For Al3B5As8 (Pm), the pressure is varied until the calculated mean nearest-neighbour distance equals 2.070 Å within 0.001 Å. All runs use rev-vdW-DF2 in VASP. Calculations are available only at the following settings: 0, 2, 4 and 6 GPa.

The first run, at 0 GPa, gives 2.081 Å.

At this stage the result is too high. It is known that pressure usually brings the atoms closer together. The search therefore moves to 4 GPa, where the value is 2.060 Å.

Using a linear estimate from the last two runs, the target lies at about 2.1 GPa. The nearest available setting, 2 GPa, gives 2.070 Å.

The result is close enough to the target, and the search stops after three runs.

A summary of the runs, arranged in the order in which they were made, is given in the following table.

```
pressure (GPa)  mean nearest-neighbour distance (Å)
0                                             2.081
4                                             2.060
2                                             2.070
```